**Screening crystals of space group Cmcm for a wanted density**

We are looking among 10 crystals of space group Cmcm for one with a density of 3.80 g/cm³, to within 0.10 g/cm³. Each candidate is calculated separately with r2SCAN in the unnamed code.

Below is the mean atomic mass of each candidate, known before the search starts.

```
candidate  mean atomic mass (u)
SrNiS2O                    45.3
Al3NiCuRu                  50.7
LaGa                      104.3
AgC2N3                     29.0
BiSbSe4                   107.8
TiV2C                      40.4
LaNi                       98.8
ZrGe2                      78.8
MgSeO4                     27.9
LiVMnO4                    25.3
```

Among crystals of space group Cmcm, a higher mean atomic mass mostly goes with a higher density, according to earlier results. This tells us where to look first. The first candidate is BiSbSe4. Its density comes out as 5.12 g/cm³. Above target, so we go to LaNi, whose mean atomic mass is lower at 98.8 u. Result: 7.22 g/cm³. With LaNi we went further from the target instead of closer. The mean atomic mass clearly does not decide everything, but we continue. To bring the value down we choose a lower mean atomic mass: LiVMnO4 has 25.3 u and gives 3.76 g/cm³. That is close enough to 3.80 g/cm³, and this crystal is the one we were after.